Calculations with PBEsol, run in GPAW 26.7.0, are used to find the biaxial strain in the (001) plane at which SrScSi2Sn2 (Amm2) has a density of 5.175 g/cm³ to within 0.004 g/cm³. No settings other than -1.5, -1, -0.5 and 0 % are available for calculation.

The first run, at -0.5 %, gives 5.203 g/cm³. So far the value is too high. It is known that stretching a crystal usually lowers its density. Accordingly, 0 % is tried next and gives 5.172 g/cm³. The result is close enough to the target, and no further runs are needed.